The strain along [0001] under uniaxial stress is varied until the volume per atom of Si5Ge3Sn2 (R3m) equals 23.91 Å³ to within 0.03 Å³. Each run is a calculation with PET-MAD-S 1.6 in UPET. Calculations are available only at the following settings: -2.4, -1.2, 0, +1.2 and +2.4 %.

Starting at 0 %, the value obtained is 23.73 Å³. The present value is too low. As stretching a crystal usually gives it more volume, the appropriate next setting is +2.4 %. The calculation at this setting gives 24.08 Å³.

From the last two points, a linear estimate puts the target at roughly +1.2 %. Using +1.2 %, the nearest available setting, the calculation gives 23.91 Å³. This is sufficiently close to 23.91 Å³, and the search concludes at this point.

All runs discussed in this section are collected in the following table, ordered as they were made.

| strain (%) | volume per atom (Å³) |
|---|---|
| 0 | 23.73 |
| 2.4 | 24.08 |
| 1.2 | 23.91 |